# Finding the biaxial strain in the (0001) plane that gives TiTaW2Mo4 (R-3m) a chosen strain normal to the plane

For TiTaW2Mo4 (R-3m), we look for the biaxial strain in the (0001) plane that gives a strain normal to the plane of 0.419 %, to within 0.090 %. Each run is an EAM calculation in LAMMPS. Only the settings -1, -0.5, +0.5 and +1 % are open to calculation, and no values in between can be tried.

We begin at -1 % and obtain 0.900 %. So far the value is too high. Physics gives a clear hint here: a crystal that is stretched in a plane usually gets thinner across it. Following that hint, we move to +0.5 % and obtain -0.413 %.

A linear estimate from the last two runs puts the target near -0.45 %. The nearest setting we can use is -0.5 %, and it gives 0.441 %. The search is finished, since this value is close enough to 0.419 %. It took three runs.